The task is to find, among 9 crystals that contain potassium, a crystal whose maximum zone-centre phonon frequency without LO shift is 324 cm⁻¹ within 30 cm⁻¹. Each candidate is calculated in turn with PBEsol, using the unnamed code. Each candidate's mean atomic mass is available in advance, and the values are set out below.

| candidate | mean atomic mass (u) |
|---|---|
| KNaAl2Te4 (I422) | 78.3 |
| K4PdPt (R-3m) | 76.3 |
| KInTe2 (I4/mcm) | 102.3 |
| KBaTa2O6 (Fm-3m) | 63.4 |
| KCuO (I4/mmm) | 39.5 |
| K2ZrRuO6 (Fm-3m) | 36.6 |
| KLaRu2O6 (Amm2) | 47.6 |
| KMgScN2 (P-4m2) | 27.3 |
| K2NbSbO6 (Pmm2) | 38.9 |

Earlier results for crystals that contain potassium show that those with a higher mean atomic mass mostly have a lower maximum zone-centre phonon frequency without LO shift. We use this to guide the choice.

1. The search opens with KBaTa2O6, which gives 817 cm⁻¹.
2. Too high, so a higher mean atomic mass is wanted. We take KInTe2 (102.3 u), which yields 184 cm⁻¹.
3. The target has not been reached, and so the next choice is KNaAl2Te4, with a lower mean atomic mass (78.3 u). This gives 335 cm⁻¹.

This crystal is therefore the one we wanted, found after three runs.